Here we search for one setting. What strain along [010] under uniaxial stress brings the minimum direct gap of Li5PS4Cl2 (Amm2) to 3.706 eV? We accept any result within 0.009 eV. The runs use GPAW with HSE06@PBE. Before these calculations, each structure was relaxed with PBEsol. Runs are possible at -4.5, -3, -1.5 and 0 %, and at no other setting.

Run one, at -1.5 %, gives 3.821 eV. Too high. We need a second point to see which way the value moves. At 0 % it is 3.878 eV. Draw a straight line through the last two runs. It reaches the target at about -4.5 %. The nearest available setting is -4.5 %. It gives 3.702 eV. This is within the tolerance, and the search ends. In total we made three runs.